# Which of the crystals that contain bismuth reaches the wanted mean nearest-neighbour distance

The aim is to find, among 9 crystals that contain bismuth, a crystal whose mean nearest-neighbour distance is 2.6415 Å to within 0.0300 Å. The mean nearest-neighbour distance was computed with PBEsol in VASP, one candidate at a time. The table below lists the mean atomic mass of each candidate, which is already known.

```
candidate,structure,mean atomic mass (u)
Li2AgBi,F-43m,82.68
Ca4Bi2S,I4/mmm,87.19
ScPb2BiO6,Fm-3m,76.43
PdBi,Cmc2_1,157.70
Bi4SbAs3,R3m,147.81
Bi2SbSe3,P-3m1,129.44
Mg12BiAs6P,R-3m,49.06
Au2Bi,cubic Laves,200.97
NbPb2BiO6,Pmm2,81.23
```

The choice is guided by earlier results for crystals that contain bismuth: those with a higher mean atomic mass mostly also have a larger mean nearest-neighbour distance.

The first candidate is Li2AgBi, whose mean nearest-neighbour distance comes out as 2.9115 Å.

This is too high, so the next candidate should have a lower mean atomic mass. We chose Mg12BiAs6P, with a mean atomic mass of 49.06 u, which gives 2.6597 Å.

This crystal therefore meets the requirement, and no further candidates need to be calculated.